Using HSE06@PBE in GPAW, calculate the minimum direct gap of 9 crystals of space group I-4 that contain tellurium one by one until one comes to 1.2 eV within 0.1 eV. These calculations use geometries relaxed earlier with r2SCAN.

The mean atomic mass of each candidate is already known:

| candidate | mean atomic mass (u) |
|---|---|
| AlInAg2Te4 | 108 |
| AlTlCdTe4 | 122 |
| Cd4HgTe5 | 129 |
| In2HgTe4 | 134 |
| BeTeO4 | 33 |
| Li2AlInTe4 | 83 |
| Al2HgTe4 | 109 |
| AlInCdTe4 | 109 |
| Mg4HgTe5 | 94 |

Within crystals of space group I-4 that contain tellurium, earlier results suggest that a higher mean atomic mass mostly means a smaller minimum direct gap. Candidates picked with that in mind.

1. The first crystal calculated is Mg4HgTe5, giving 2.4 eV.
2. That is above the target. Moved to a higher mean atomic mass with AlTlCdTe4, at 122 u. Result: 1.2 eV.

Match found: this is the crystal that was looked for. Search closed.